We search 8 crystals that contain selenium for a minimum direct gap of 0.43 eV, within 0.05 eV, calculating one candidate after another with r2SCAN+rVV10 in VASP. The crystal structures were relaxed beforehand with PBE+D3(BJ), a different method from the one used here. The mean atomic mass of each candidate is already known and listed here.

| candidate | mean atomic mass (u) |
|---|---|
| In2SeS (P-6m2) | 85.2 |
| Mo2SeS3 (P2/m) | 61.2 |
| Al4TeSe2S (P3m1) | 53.2 |
| ZrHf3Se8 (P-3m1) | 104.9 |
| Mo2SeS3 (P-3m1) | 61.2 |
| SeS (P2) | 55.5 |
| ZrSeS (P-3m1) | 67.4 |
| Bi2TeSeS (R3m) | 131.3 |

We can use what is known for crystals that contain selenium. In earlier results, those with a higher mean atomic mass mostly had a smaller minimum direct gap, so that is how we pick. We start with In2SeS: 0.93 eV. Since that is too high, we choose ZrHf3Se8, with a higher mean atomic mass of 104.9 u, and obtain 0.66 eV. Above the target, so a higher mean atomic mass is next: Bi2TeSeS with 131.3 u. Result: 0.34 eV. Look at the interval first. The rule and the results put the wanted mean atomic mass between 104.9 u and 131.3 u. Then look at what is still untried: none of it lands in that interval. That leaves Bi2TeSeS as the closest result, at 0.34 eV, after three runs.